Ca2TaBiO6 (I4/m): the pressure at which a target band gap is reached

Sought is the pressure at which Ca2TaBiO6 (I4/m) has a band gap of 3.50 eV (within 0.02 eV). Calculations with HSE06@PBE in GPAW are used for this. All structures had been relaxed beforehand, with LDA. Runs may be carried out at 0, 2, 4 and 8 GPa, and at no other settings.

First, 0 GPa is tried. This gives 3.62 eV. Too high a value was returned by the first run, made at an extreme setting. This left settings on a single side, of which 4 GPa was taken next. It gave 3.53 eV.

The direction was right, but the step was too short. A run further on, at 8 GPa, gives 3.45 eV. The search ends without a setting inside the tolerance. Of the two neighbouring settings 4 GPa and 8 GPa, whose results enclose the target of 3.50 eV, the closer one is 4 GPa, at 3.53 eV. Linear interpolation between them places 3.50 eV at about 5.5 GPa.